Finding the pressure that gives TlReS4 (I4_1/amd) a chosen effective hole mass

For TlReS4 (I4_1/amd) we are looking for the pressure that gives an effective hole mass of 0.55 mₑ, with a tolerance of 0.01 mₑ. The calculations use revTPSS in VASP 6.6.1. The settings we can run are 0, 1, 2 and 3 GPa, and those are the only ones available to us.

At 0 GPa, our first calculation comes out at 0.71 mₑ. Starting at the edge of the available settings gave a value above what we want. Nothing lies past that edge, so the search can only continue inward, with 1 GPa. That run gives 0.62 mₑ. A straight line through the last two runs reaches the target at about 1.8 GPa. The nearest setting we can use is 2 GPa, and it gives 0.55 mₑ. This is close enough to 0.55 mₑ, and we can stop after three runs.

Every run mentioned so far appears in the table below, earliest first.

| pressure (GPa) | hole mass (mₑ) |
|---|---|
| 0 | 0.71 |
| 1 | 0.62 |
| 2 | 0.55 |